The target is a volume per atom of 11.881 Å³ for HfTiW2O8 (Cmm2), with a tolerance of 0.020 Å³. We vary the biaxial strain in the (001) plane and compute each setting with revPBE in SIESTA. We restrict the calculations to the settings -1.5, -0.75, 0, +0.75 and +1.5 %, since the setup admits no others.

Starting at 0 %, we find 11.805 Å³. So far the value is too low. We know that stretching a crystal usually gives it more volume. The next run therefore uses +1.5 % and returns 11.977 Å³.

A straight line through the two latest runs points to about +0.66 %. The closest available setting, +0.75 %, returns 11.886 Å³. The value falls within the tolerance. We stop the search.

All runs from this protocol appear below, in the order we carry them out.

| strain (%) | volume per atom (Å³) |
|---|---|
| 0 | 11.805 |
| 1.5 | 11.977 |
| 0.75 | 11.886 |